LaIr3Si2 (P6/mmm): reaching a target volume per atom by varying the pressure

At which pressure does the volume per atom of LaIr3Si2 (P6/mmm) reach 16.635 Å³, within 0.030 Å³? We answer this with calculations using PET-MAD-S 1.6 in UPET 0.3.1. Only a fixed set of settings is available. These are 0, 2.5, 5 and 7.5 GPa.

We begin with 0 GPa. This gives 16.856 Å³. The last result was too high. The next step follows from the fact that pressure lowers the volume per atom. We therefore try 5 GPa. The run gives 16.412 Å³. A straight line through the last two runs reaches the target at about 2.5 GPa. The nearest available setting is 2.5 GPa. It gives 16.625 Å³. The value lies within the tolerance. We stop after three runs.